Calculations with PBE+D3, run in VASP, are used here to find the pressure that brings the lattice parameter c of B (R-3m) to 12.4674 Å within 0.0080 Å. Not every setting is open to calculation. Runs can be carried out at 0, 2.5, 5, 7.5 and 10 GPa only.

The first run, at 0 GPa, gives 12.5074 Å. The result so far is too high, and physics points the way: pressure usually shortens the lattice parameters. Moving accordingly to 5 GPa gives 12.4230 Å. Drawing a straight line through the last two results points to roughly 2.4 GPa. The closest setting on offer, 2.5 GPa, yields 12.4643 Å. With that, the target of 12.4674 Å is met within the tolerance after three runs.